**Screening crystals that contain palladium by maximum atomic spin moment**

The goal is a crystal with a maximum atomic spin moment of 2.489 μB, within 0.090 μB. The candidates are 10 crystals that contain palladium. We compute them one after another with AM05 in SIESTA. Before computing these properties, we relaxed each structure with PBEsol.

Previous calculations provide the density of states near the Fermi level for all candidates. The table below collects them.

```
candidate   structure  DOS within 0.2 eV of the Fermi level (states/eV per atom)
FeCoPd           P3m1                                                       1.21
AlFeCu3Pd3      P-4m2                                                       0.61
Co5Pd          P4/mmm                                                       1.13
Ni7Pd           Fm-3m                                                       1.66
Mn2PdPt          Pmmm                                                       0.47
MnCo2Ni4Pd       Pmm2                                                       1.57
Fe3CoNiPd        Amm2                                                       0.86
Fe3Pd4Pt         Pmmm                                                       0.81
MnFePd6         Fm-3m                                                       0.78
ZnCo3Ni3Pd       P4mm                                                       1.21
```

The choice of candidates follows a trend in earlier results for crystals that contain palladium. There, a higher density of states near the Fermi level mostly comes with a smaller maximum atomic spin moment.

The search begins with FeCoPd. Its maximum atomic spin moment is 2.692 μB. The value lies above the target, so we move to a higher density of states near the Fermi level. MnCo2Ni4Pd has 1.57 states/eV per atom and gives 2.509 μB. The search is complete after two runs, as this crystal meets the target within the tolerance.